A target bulk modulus among crystals that contain indium

Among 11 crystals that contain indium, one with a bulk modulus of 66.18 GPa is sought, within 8.00 GPa. The bulk modulus comes from LDA runs in VASP 6.6.1, one candidate after the other.

Below is the volume per atom for each candidate, as found in earlier calculations.

```
candidate   structure  volume per atom (Å³)
YScInN3          P3m1                 12.37
In2Ni3Au       P6/mmm                 15.84
LuInN2           P3m1                 15.39
Ga3InSbP3         R3m                 22.79
AlInP2          P-4m2                 22.32
Ga2InSb3         Imm2                 29.67
YScGaInN4        P2/m                 11.71
InAgSe2         P-4m2                 26.45
InPt3      Cu3Au type                 15.68
InB3N4          P-43m                  7.83
Al2InSb3         P3m1                 30.36
```

Earlier results for crystals that contain indium suggest that a larger volume per atom usually comes with a lower bulk modulus. The search uses this. Starting with InPt3 gives 245.30 GPa. Since the value is too high, Al2InSb3 is tried next for its larger volume per atom of 30.36 Å³. It gives 52.60 GPa. By a straight line through the two latest results, the target lies near a volume per atom of 29.33 Å³. Ga2InSb3, at 29.67 Å³, is nearest and gives 52.21 GPa. Ga2InSb3 goes against the rule of thumb: its result lies further from the target. The volume per atom alone does not decide. The search goes on. Since the value is too low, InAgSe2 is tried next for its smaller volume per atom of 26.45 Å³. It gives 60.87 GPa. The search ends at InAgSe2: 60.87 GPa, after four runs.